**Si2GeN4 (Pm) and the biaxial strain in the (100) plane needed for a target minimum direct gap**

This search asks which biaxial strain in the (100) plane gives Si2GeN4 (Pm) a minimum direct gap of 3.59 eV, to within 0.01 eV. Each step is a PBE+D3(BJ) calculation in SIESTA. A prior relaxation with PBE fixes the crystal structures used here. We can compute the crystal only at -2.4, -1.6, -0.8 and 0 %.

The first run, at 0 %, gives 3.52 eV.

No setting lies past the first one, and that first run gives a value that is too low. The search therefore turns to the remaining side and tries -0.8 %, which produces 3.59 eV. That meets the target of 3.59 eV within the tolerance, so no further runs are needed.